### A screen of films that contain cadmium for a given ionisation energy

The aim is to find, among 13 films that contain cadmium, one with an ionisation energy of 5.43 eV (tolerance 0.03 eV). Candidates are calculated one by one using PBE in Quantum ESPRESSO.

The candidates and their mean nearest-neighbour distances, as obtained in earlier calculations, are as follows:

| candidate | crystal structure | film | mean nearest-neighbour distance (Å) |
|---|---|---|---|
| CdSiO3(100) | C2/m | 20.2 Å | 1.760 |
| Zn2CdS3(100) | I-4m2 | 3.9 Å | 2.306 |
| ZnCd2Hg2Te5(11-20) | R3m | 9.3 Å | 2.764 |
| ZnCdO2(11-20) | R3m | 5.1 Å | 1.969 |
| Cd5Te3S2(110) | – | 12 Å, S at the surface | 2.684 |
| MgZn2CdO4(010) | Cm | 6.8 Å | 1.959 |
| ZnCd2Se2S(010) | Cm | 4.2 Å | 2.402 |
| CdHgSeS(11-20) | – | 8 Å, Se at the surface | 2.543 |
| Zn2CdHgS4(11-20) | P3m1 | 4.0 Å | 2.346 |
| Cd4Te3Se(010) | Cm | 6.9 Å | 2.740 |
| Y4CdAs4S(11-20) | R3m | 4.5 Å | 2.731 |
| BeCdHgTe3(11-20) | P3m1 | 4.5 Å | 2.587 |
| Zn2CdSe2S(010) | Cm | 8.1 Å | 2.396 |

Earlier results for films that contain cadmium show that those with a larger mean nearest-neighbour distance mostly have a lower ionisation energy, and this guided the choice of candidates.

Starting with Zn2CdSe2S(010), the calculated ionisation energy is 5.80 eV. Too high. Moving to a larger mean nearest-neighbour distance, the search takes BeCdHgTe3(11-20), at 2.587 Å, which returns 5.43 eV. That matches 5.43 eV closely enough, so the search stops after two runs.